The task is to identify, among 12 crystals of space group P-3m1, a crystal whose minimum direct gap equals 4.203 eV within 0.200 eV. Calculations are performed with PBE in GPAW 26.7.0 for one candidate at a time. The structures used here were not relaxed in the present calculations but had previously been relaxed with PBEsol. The table below gives the known mean atomic mass of all candidates.

| candidate | mean atomic mass (u) |
|---|---|
| Sc2AlN3 | 26.5 |
| ScAl3O6 | 22.2 |
| MoTe2O9 | 41.3 |
| BaZrP2O8 | 34.9 |
| MgBe2P2 | 20.9 |
| MgBe2N2 | 14.1 |
| SrCd2As2 | 92.5 |
| Si2Ge | 42.9 |
| Pb3Se2S | 135.3 |
| Rb2LiRhBr6 | 76.0 |
| MgBe2As2 | 38.4 |
| SrMg2As2 | 57.2 |

The choice of candidate follows a trend seen in earlier results for crystals of space group P-3m1: where the mean atomic mass is higher, the minimum direct gap is mostly smaller.

For MgBe2As2, with which the search opens, the result is 2.346 eV. To raise the value toward the target, a crystal with a lower mean atomic mass is chosen next: MgBe2N2, at 14.1 u, which gives 5.079 eV. By a straight line through the last two results, the target lies near a mean atomic mass of 21.9 u. ScAl3O6 comes closest among the rest (22.2 u) and gives 4.327 eV. Since the value falls inside the tolerance, the search ends here with this crystal as the one sought.